### Screening of crystals that contain indium for a chosen density of states near the Fermi level

I wanted to find which of 11 crystals that contain indium has a density of states near the Fermi level of 0.591 states/eV per atom, within 0.020 states/eV per atom, calculating the density of states near the Fermi level for one candidate at a time with r2SCAN in VASP 6.6.1. The table below gives the mean nearest-neighbour distance of each candidate, taken from earlier calculations.

\begin{tabular}{lrr}
\hline
candidate & structure & mean nearest-neighbour distance (Å) \\
\hline
GaIn3Se4 & Cmmm & 2.87 \\
InCuAgIr & Pmmm & 2.75 \\
BeInAs & P6\_3/mmc & 2.57 \\
In3Ni2Au & Cmmm & 2.67 \\
Li2InCu & Heusler & 2.70 \\
Nb2InC & P6\_3/mmc & 2.40 \\
ZnIn5 & R32 & 3.23 \\
Ga3InSb2P2 & R3m & 2.48 \\
Y4InAgHg2 & R-3m & 3.15 \\
Ga2InBi2Sb & P3m1 & 2.73 \\
InTe & CsCl type & 3.34 \\
\hline
\end{tabular}

I guide the choice by a trend seen in earlier results for crystals that contain indium: those with a larger mean nearest-neighbour distance mostly have a higher density of states near the Fermi level.

1. Starting candidate: InCuAgIr, result 0.257 states/eV per atom.
2. Since the value falls short of the target, I took ZnIn5, whose mean nearest-neighbour distance is larger at 3.23 Å. The result was 0.433 states/eV per atom.
3. The result is below the target. Next came InTe, with a larger mean nearest-neighbour distance of 3.34 Å, which gave 0.583 states/eV per atom.

That matches the target of 0.591 states/eV per atom within the tolerance, so this is the crystal I was after.